The question considered here is the pressure at which BN (wurtzite) attains a minimum direct gap of 10.736 eV, with a tolerance of 0.006 eV. Calculations with PBE0, carried out in Quantum ESPRESSO, are used to answer it. The underlying structures are those obtained from an earlier relaxation with PBEsol. Calculations are available only at 0, 3, 6 and 9 GPa.

The first run, at 9 GPa, gives 10.822 eV. A value that is too high at the very edge of the range leaves only one direction open. Accordingly, 6 GPa is tried next, with a result of 10.779 eV.

A linear estimate from the last two runs places the target at about 3.0 GPa. The run is made at 3 GPa, the nearest available setting, and gives 10.738 eV. This satisfies the tolerance. The search therefore ends, having required three runs in total.